## Formation energy across crystals of space group P2/c and choice of a crystal with the wanted value

The aim is to identify, among 9 crystals of space group P2/c, one with a formation energy of −2.5064 eV/atom (within 0.0800 eV/atom), calculating candidates one after another with HSE06 in the unnamed code. Each candidate's volume per atom has been obtained in earlier calculations. The values are summarised in the following table.

```
candidate  volume per atom (Å³)
ScTaO4                     11.6
NbTlO4                     12.7
MgWS4                      20.4
CuWO4                      11.0
MgWO4                      10.9
ZnMoO4                     11.0
NbInO4                     12.0
TaGaO4                     10.6
MgWSe4                     23.6
```

For crystals of space group P2/c, earlier results indicate that the formation energy is mostly higher where the volume per atom is larger. This relation was used to choose candidates.

1. Calculation starts with NbInO4, which gives −2.3291 eV/atom.
2. The value lies above the target. The search therefore moves to CuWO4, whose volume per atom of 11.0 Å³ is smaller, and obtains −1.6422 eV/atom.
3. This step, to CuWO4, took the result away from the target despite the rule of thumb, and the volume per atom is therefore not all that matters. As the value is above the target, TaGaO4 is chosen next for its smaller volume per atom of 10.6 Å³, and it gives −2.5326 eV/atom.

Hence this crystal is the one being looked for, and no further candidates need to be examined.